Search among 11 films that contain cadmium for an ionisation energy of 5.89 eV within 0.10 eV, calculating one candidate at a time with PBE0@PBE in GPAW. Geometries come from an earlier relaxation with r2SCAN.

From earlier calculations, the candidates have the following band gaps.

| candidate | crystal structure | film | band gap (eV) |
|---|---|---|---|
| CdSe(110) | zinc blende | 10.8 Å | 2.69 |
| CsCdBr3(10-10) | P6_3/mmc | 19.8 Å | 4.88 |
| Cd5HgS6(010) | Cm | 18.9 Å | 2.64 |
| Cd4PbS5(010) | C2/m | 7.8 Å | 2.29 |
| Zn2CdSe3(11-20) | P3m1 | 6.1 Å | 3.38 |
| BaCdAsF(100) | P4/nmm | 6.6 Å | 1.97 |
| CdTe(10-10) | wurtzite | 11.9 Å | 2.59 |
| MgCdSeS(11-20) | P3m1 | 10.4 Å | 3.54 |
| Cd2HgS3(11-20) | P3m1 | 4.1 Å | 3.36 |
| Cd2HgTe2S(010) | Imm2 | 8.9 Å | 2.30 |
| BaCd2P2(10-11) | P-3m1 | 10.3 Å | 2.22 |

The choice is guided by earlier results for films that contain cadmium: where the band gap is larger, the ionisation energy is mostly higher.

Start with Zn2CdSe3(11-20). Its ionisation energy is 6.73 eV.

This is too high, so a crystal with a smaller band gap is taken next: Cd5HgS6(010), whose band gap is 2.64 eV. It gives 6.85 eV.

Against the rule of thumb, Cd5HgS6(010) lies further from the target. Band gap is not the whole story. Continuing. To bring the result down, BaCdAsF(100) was tried, having a smaller band gap of 1.97 eV. It gives 4.27 eV.

The last two results, joined by a straight line, reach the target at a band gap of approximately 2.39 eV. The next candidate is therefore Cd2HgTe2S(010) (2.30 eV), giving 6.05 eV.

By a straight line through the last two points, the target lies near 2.27 eV in band gap. Cd4PbS5(010) (2.29 eV) is nearest and gives 5.89 eV.

Done: Cd4PbS5(010) gives 5.89 eV, in five runs.